Find the pressure for which the density of TaSO (Pmn2_1) is 8.53 g/cm³, to within 0.02 g/cm³. The density comes from PBE calculations in CP2K. The available settings are 0, 1.5, 3 and 6 GPa. There are no runs at any other setting.

At 1.5 GPa, the result is 8.17 g/cm³. The value so far is too low. Since pressure raises the density, the next setting to try is 6 GPa, on the side that this points to. It gives 8.52 g/cm³. That meets the target of 8.53 g/cm³ within the tolerance, which ends the search.